Which of 15 crystals that contain indium has a volume per atom of 13.63 Å³, to within 0.80 Å³? I answer it with r2SCAN in VASP, one candidate after another. For each candidate, the mean atomic mass is already known. The table gives it.

| candidate | mean atomic mass (u) |
|---|---|
| GaInAs2 (I-42d) | 83.60 |
| AlIn3Ag4Te8 (C2) | 113.98 |
| InAuTe2 (I-42d) | 141.75 |
| ScZnInO4 (R3m) | 41.31 |
| ScInCu2O4 (P-3m1) | 43.86 |
| NaInO (P4_222) | 51.27 |
| Y2GaInO6 (R3) | 45.83 |
| Ga3InSb3As (Amm2) | 95.52 |
| InAuPdBi (F-43m) | 156.80 |
| InBiSe2 (R-3m) | 120.44 |
| AlGa3In2P6 (Cm) | 54.30 |
| AlIn4As3P2 (R3m) | 77.30 |
| InCdCuO3 (P3m1) | 56.46 |
| In3BP2N2 (P-4m2) | 55.65 |
| In2CdSe2S2 (C2) | 80.59 |

The choice follows a trend from earlier results for crystals that contain indium: a higher mean atomic mass mostly comes with a larger volume per atom.

My first calculation is for AlIn4As3P2 and gives 26.20 Å³. Too high, so I move to a lower mean atomic mass. ScZnInO4 has 41.31 u and comes out at 12.70 Å³. A straight line through the last two results puts the target at a mean atomic mass of about 43.79 u. Of the crystals left, ScInCu2O4 comes nearest (43.86 u), and it gives 13.28 Å³. This meets the target 13.63 Å³ within the tolerance, and the search ends with this crystal.